The energy above the bulk of sheets that contain zinc: a targeted search

Aim of this experiment: find, among 11 sheets that contain zinc, one with an energy above the bulk of 0.35 J/m² (tolerance 0.01 J/m²). Method: PBE+D3(BJ) in Quantum ESPRESSO 7.5, one candidate after the other. The following table gives, for each candidate, the layer spacing as found in earlier calculations.

```
candidate       form  layer spacing (Å)
MgZnCl4     3 layers             5.8657
ZnCdCl4     3 layers             5.8830
ZnCd2Cl6    2 layers             5.8872
ZnCdBr2Cl2  2 layers             6.1208
ZnBi2Se4    2 layers            12.5853
Zn2PBr      3 layers             6.8444
ZnAl2S4     2 layers            11.7953
ZnCdBr4     2 layers             6.2849
ZnCd3Cl8    2 layers             5.9078
ZnPbTe2     3 layers             8.3898
ZnCl2       3 layers             5.4365
```

Among sheets that contain zinc, a larger layer spacing mostly goes with a higher energy above the bulk, as earlier results show. We use this to choose which candidate to calculate. The first calculation, for ZnBi2Se4, gives 0.41 J/m². Since we are above the target, we move to a smaller layer spacing. ZnAl2S4, at 11.7953 Å, gives 0.87 J/m². The result for ZnAl2S4 moved away from the target, against the rule of thumb. So the layer spacing is not all that counts. We continue the search. We are above the target and go to a smaller layer spacing: the calculation for ZnCl2, with a layer spacing of 5.4365 Å, yields 0.20 J/m². Linear estimate from the last two points: a layer spacing of about 6.8601 Å. The closest remaining candidate is Zn2PBr, at 6.8444 Å, and it yields 0.33 J/m². That is too low, so a crystal with a larger layer spacing is next: ZnPbTe2, with a layer spacing of 8.3898 Å. It gives 0.35 J/m². The search is complete: this is the crystal we were after, found after five runs.